I searched for the biaxial strain in the (11-20) plane at which the calculated volume per atom of MgS (P6_3mc) equals 22.130 Å³ within 0.020 Å³. All runs used PBEsol in the unnamed code. Only a fixed set of settings could be run, namely -2.25, -1.5, -0.75 and 0 %.

A first run at -1.5 % resulted in 22.269 Å³. The last result was too high, and because stretching a crystal usually gives it more volume, the following run used -2.25 %. It returned 22.134 Å³. With this value inside the tolerance, I ended the search, having made two runs.